# Using the biaxial strain in the (001) plane to reach a target mean nearest-neighbour distance for AgGaS2 (I-42d)

Using r2SCAN in the unnamed code, we will search for the biaxial strain in the (001) plane at which the mean nearest-neighbour distance of AgGaS2 (I-42d) comes to 2.3472 Å, allowing a deviation of 0.0010 Å. Keep in mind that runs can only be done at the following settings: -4.5, -3, -1.5 and 0 %.

Our first try is at 0 %, and it gives 2.3539 Å. So far the value is too high. Since stretching a crystal usually moves its atoms apart, the next setting should lie on the side this points to, so we try -3 %. It gives 2.3408 Å. From the last two runs, a linear estimate puts the target at roughly -1.5 %. We take -1.5 %, the nearest available setting, and obtain 2.3471 Å. We are now within the tolerance, which ends the search after three runs.

Below, each run from the steps above appears once, in the same order as in the text.

<table>
<tr><th>strain (%)</th><th>mean nearest-neighbour distance (Å)</th></tr>
<tr><td>0</td><td>2.3539</td></tr>
<tr><td>-3</td><td>2.3408</td></tr>
<tr><td>-1.5</td><td>2.3471</td></tr>
</table>